Finding the biaxial strain in the (001) plane that gives Cs2GeCl6 (Fm-3m) a chosen volume per atom

The aim is to find the biaxial strain in the (001) plane at which the volume per atom of Cs2GeCl6 (Fm-3m) reaches 28.8 Å³, within 0.1 Å³. Calculations with PBEsol in VASP 6.6.1 answer this. The available runs cover the settings -2.25, -1.5, -0.75 and 0 %. No other setting can be run.

Starting at 0 %, the calculation returns 29.5 Å³. The last result was too high. The correction follows from the fact that stretching a crystal usually gives it more volume. The next run was made at −0.75 %. This gave 29.3 Å³. A linear estimate puts the target at roughly −2.63 %. The nearest setting, −2.25 %, gives 28.8 Å³. This value is within the tolerance. The search ends after three runs.